## Biaxial strain in the (110) plane as a control on the density of SnO2 (rutile)

The question here concerns SnO2 (rutile): for what biaxial strain in the (110) plane is its density equal to 6.49 g/cm³, within 0.03 g/cm³? I address it with PBE, as implemented in VASP 6.6.1. Calculations are available only at the following settings: -2.4, -1.2, 0, +1.2 and +2.4 %.

At 0 %, the starting point, the result is 6.61 g/cm³.

The value so far is too high. Since stretching a crystal usually lowers its density, I move to +1.2 %, which gives 6.48 g/cm³. This meets the target of 6.49 g/cm³ within the tolerance, which concludes the search.